Among 12 crystals of space group P3m1, the goal is a minimum direct gap of 1.1 eV, within 0.1 eV. Candidates are calculated individually with r2SCANh using VASP 6.6.1. The atomic positions and cell shapes were taken from a prior PBEsol relaxation. The table below lists the mean atomic mass of each candidate, which is known in advance.

```
candidate     mean atomic mass (u)
YScGaN3                         41
Mg2Hg2SeS3                      78
MgZnSbI                         85
MgZnTe2                         86
Al2SbAs                         63
MgZnPI                          62
GaInP2                          62
Cd2Hg2SeS3                     100
MgZnAsI                         73
Zn2Cd2TeSe2S                    84
MgZnBiI                        106
Cd2HgSe3                       110
```

Earlier results show that, for crystals of space group P3m1, those with a higher mean atomic mass mostly have a smaller minimum direct gap. The choice of candidates follows this.

First up is MgZnAsI, and its minimum direct gap is 1.4 eV.

Since the result is too high, I moved to a crystal with a higher mean atomic mass, namely Zn2Cd2TeSe2S (84 u), which gives 0.9 eV.

Fitting a straight line to the last two results suggests a mean atomic mass of about 80 u. Among the remaining candidates, Mg2Hg2SeS3 (78 u) is nearest, and it gives 1.1 eV.

With this result the crystal counts as a match for 1.1 eV, and no further candidates need to be checked.